Out of 13 films with (110) faces, we wanted the one whose ionisation energy is 5.175 eV, give or take 0.100 eV. Each candidate was calculated in turn with PBE, using SIESTA 5.4.2. The crystal structures themselves had been relaxed beforehand with a different method, PBEsol. Earlier calculations give the band gap for every candidate, listed here:

| candidate | crystal structure | film | band gap (eV) |
|---|---|---|---|
| ScInN2(110) | P4/mmm | 4.5 Å | 0.15 |
| GaN(110) | zinc blende | 4.8 Å | 1.37 |
| Mg3ZnO4(110) | P4/mmm | 6.3 Å | 2.62 |
| Cs2PdF6(110) | Fm-3m | 9.5 Å | 2.00 |
| HfSiO4(110) | I4_1/amd | 4.6 Å | 4.04 |
| Na3Li3I2Cl4(110) | P2/m | 10.4 Å | 3.45 |
| ZnSe2(110) | Pa-3 | 8.8 Å | 1.01 |
| ZrHfO4(110) | I4_1/a | 5.4 Å | 2.87 |
| Pb4Se3S(110) | P4/mmm | 9.1 Å | 0.76 |
| Mg2As2O7(110) | C2/m | 15.3 Å | 3.35 |
| Ca3CdO4(110) | P4/mmm | 11.9 Å | 2.02 |
| NaLaS2(110) | I4_1/amd | 8.1 Å | 2.38 |
| Sc3AlInN5(110) | I4mm | 8.9 Å | 0.84 |

Earlier results for films with (110) faces show that those with a larger band gap mostly have a higher ionisation energy. That gives a sensible way to choose which candidate to try. Starting with HfSiO4(110), the calculated ionisation energy is 7.760 eV. The value is too high. Going to a smaller band gap leads to Cs2PdF6(110) at 2.00 eV, which gives 7.079 eV. That is too high, so the next candidate should have a smaller band gap: ScInN2(110), with a band gap of 0.15 eV. It gives 3.642 eV. From a linear estimate based on the last two results, a band gap of about 0.98 eV is needed. Among the remaining crystals ZnSe2(110), at 1.01 eV, is nearest to that. It gives 5.168 eV. This is close enough to the target of 5.175 eV, so the search ends here, after four runs.